I search 11 crystals that contain zinc for a maximum zone-centre phonon frequency without LO shift of 490 cm⁻¹, allowing 20 cm⁻¹. One candidate at a time, I compute the maximum zone-centre phonon frequency without LO shift with r2SCAN in the unnamed plane-wave code. I start from the volumes per atom found in earlier calculations, listed here for each candidate.

| candidate | volume per atom (Å³) |
|---|---|
| Mg3ZnSi2O8 (R-3m) | 9.43 |
| K2ZnCdP2 (P-6m2) | 26.15 |
| ZnAlCuSe3 (Cm) | 22.02 |
| Zn2InCuS4 (I-42m) | 20.37 |
| MgZn4Te5 (I-4m2) | 29.57 |
| MgZn5Se2S4 (P3m1) | 21.12 |
| MgZn3O4 (C2/m) | 9.61 |
| Mg5Zn2O7 (C2/m) | 9.42 |
| Ba3Nb2ZnO9 (P-3m1) | 13.76 |
| ZnCdTeSe (R3m) | 28.73 |
| ZnInAsSe (R3m) | 25.83 |

Among crystals that contain zinc, a larger volume per atom has mostly gone with a lower maximum zone-centre phonon frequency without LO shift in earlier results, and this guides my choice.

I start with Ba3Nb2ZnO9, whose maximum zone-centre phonon frequency without LO shift comes out as 785 cm⁻¹.

The value is too high, so the next candidate is ZnInAsSe, with a larger volume per atom of 25.83 Å³. It yields 234 cm⁻¹.

Linear estimate: a volume per atom of about 20.22 Å³. Among the remaining crystals Zn2InCuS4 is closest, with 20.37 Å³, and I find 337 cm⁻¹.

I made three runs in total. Taken together with the guiding rule, they narrow the volume per atom of the wanted crystal to the range between 13.76 Å³ and 20.37 Å³. Among the candidates still untried, none has a volume per atom there, so I end the search without a result. The closest value was 337 cm⁻¹, for Zn2InCuS4.